Setting the thickness of a hydrogen-capped film with (110) faces for a given band gap of SiGe (zinc blende)

This page records a search for the thickness of a hydrogen-capped film with (110) faces that gives SiGe (zinc blende) a band gap of 1.981 eV, within 0.030 eV. All runs were made with HSE06 in VASP 6.6.1. The crystal structures had been relaxed with PBE before these calculations. The runs are restricted to 6, 7.9, 9.9 and 11.9 Å.

The first run is made at 9.9 Å, and 1.816 eV is obtained. This lies below the target. To see which way to go, a second run is made at 6 Å, which gives 2.290 eV. The target lies between the results at 6 Å and 9.9 Å, so 7.9 Å is tried next. It gives 1.984 eV. Since the tolerance is satisfied, the search stops at this point, after three runs.